## Strain along [010] under uniaxial stress as a means of setting the volume per atom of Fe2CoNi (P2/m)

This study seeks the strain along [010] under uniaxial stress that brings the volume per atom of Fe2CoNi (P2/m) to 11.37 Å³, within 0.01 Å³, by means of EAM calculations with LAMMPS. Runs could be performed exclusively at -2, -1, 0, +1 and +2 %, and no intermediate settings were considered.

An initial calculation at 0 % yields 11.43 Å³. The current value is too high. As stretching a crystal usually gives it more volume, the appropriate next setting is −2 %, for which the calculation returned 11.37 Å³. With this result inside the tolerance, the search is complete after two runs in total.